## Screening crystals of space group P2_1 that contain oxygen for a target band gap

This search goes through 10 crystals of space group P2_1 that contain oxygen, calculating the band gap of each in turn with PBE in Quantum ESPRESSO, until one reaches 5.570 eV within 0.200 eV. Relaxation of the structures had been done with PBEsol ahead of these runs.

Already known for every candidate is its mean atomic mass, given here.

\begin{tabular}{lr}
\hline
candidate & mean atomic mass (u) \\
\hline
YTaO4 & 55.6 \\
WMoO6 & 47.0 \\
HfWO4 & 71.1 \\
SnSiO4 & 35.1 \\
TiGeO4 & 30.7 \\
SiO2 & 20.0 \\
K2ZnCdO3 & 43.4 \\
Na2IBrO6 & 34.9 \\
TiVO4 & 27.1 \\
HfNbO4 & 55.9 \\
\hline
\end{tabular}

Earlier results for crystals of space group P2_1 that contain oxygen show that those with a higher mean atomic mass mostly have a smaller band gap. This guides the choice. First up: TiVO4, with a band gap of 0.000 eV. That is too low, so a crystal with a lower mean atomic mass is next: SiO2, whose mean atomic mass is 20.0 u. It gives 5.612 eV. That matches the target of 5.570 eV, so this is the crystal the search was looking for. Total: two runs.